## Matching a target formation energy within crystals of space group R3c

Question: which of 14 crystals of space group R3c reaches a formation energy of -0.8332 eV/atom, within 0.1000 eV/atom? I answer it one calculation at a time, with PBEsol in GPAW 26.7.0.

The volume per atom of every candidate is already known from earlier calculations. I list them here.

| candidate | volume per atom (Å³) |
|---|---|
| YScO3 | 12.601 |
| SiPbS3 | 26.692 |
| ScGaO3 | 10.717 |
| TiAlO3 | 9.539 |
| AlGaS3 | 17.628 |
| MnFeO3 | 9.582 |
| Ag3BiO3 | 16.286 |
| GaInO3 | 11.149 |
| TiRuO3 | 10.005 |
| MnSnO3 | 11.716 |
| Ag3AsS3 | 20.528 |
| NaSbS3 | 22.434 |
| Ag3PO3 | 13.273 |
| ZnSnO3 | 11.234 |

Among crystals of space group R3c, a larger volume per atom has mostly gone with a higher formation energy in earlier results. This guides my choice. I begin with TiAlO3 and get a formation energy of -2.8868 eV/atom. That is below the target. Next is Ag3AsS3, with a larger volume per atom of 20.528 Å³. Result: -0.0924 eV/atom. A linear estimate gives a volume per atom of about 17.615 Å³. Among the remaining candidates, AlGaS3 is closest with 17.628 Å³. It gives -0.8533 eV/atom. This crystal meets the target. Done after three runs.